Calculations with PBE in GPAW 26.7.0 are used to find, among 9 crystals that contain silver, one whose minimum direct gap equals 0.336 eV within 0.060 eV. One candidate is calculated at a time.

For every candidate, the mean atomic mass is available in advance, as shown here.

```
candidate    structure  mean atomic mass (u)
LuAgPF             R3m                 83.20
K2AlAgCl6        Fm-3m                 42.57
Ag3BrCl2          Immm                 79.07
YAgF4             R-3m                 45.46
CuAgIBr            R3m                 94.56
K2Na3Ag3Se4         Cm                 65.56
LiIn2AgS4          I-4                 59.09
KTaAg2S4         I-42m                 70.50
AgTe              Pnma                117.73
```

Earlier results for crystals that contain silver show that those with a higher mean atomic mass mostly have a smaller minimum direct gap. This guides the choice of the next candidate.

For CuAgIBr, the first crystal calculated, the minimum direct gap is 0.647 eV. To bring the result down, a crystal with a higher mean atomic mass is chosen, namely AgTe at 117.73 u, and it yields 0.340 eV. AgTe gives 0.340 eV, which meets the target of 0.336 eV, after two runs.